This search runs through 12 crystals of space group Fd-3m one at a time, calculating the elastic constant C44 with MACE-MPA-0 in MACE 0.3.16, until one gives 95.23 GPa within 2.00 GPa. Earlier calculations give the formation energy of each candidate:

```
candidate	formation energy (eV/atom)
Al3Te4	-0.405
Zr3N4	-1.490
Lu2Sn2O7	-2.757
CsAlS2	-1.074
Nb2Cd2O7	-2.194
Sc2Ti2O7	-3.342
Co3Te4	-0.164
Cd2Sb2O7	-1.513
Co3Se4	-0.286
CsAlSe2	-0.844
SnS2	-0.392
Sn2Sb2O7	-1.531
```

Earlier results for crystals of space group Fd-3m show that those with a higher formation energy mostly have a lower elastic constant C44. This guides the choice of candidates. Run 1: Sn2Sb2O7, with an elastic constant C44 of 68.69 GPa. The value is too low. The candidate Nb2Cd2O7 has a lower formation energy, −2.194 eV/atom, and its result is 75.27 GPa. This is too low, so the next candidate has a lower formation energy: Lu2Sn2O7, with −2.757 eV/atom. It gives 94.88 GPa. This matches 95.23 GPa within the tolerance. The search ends here.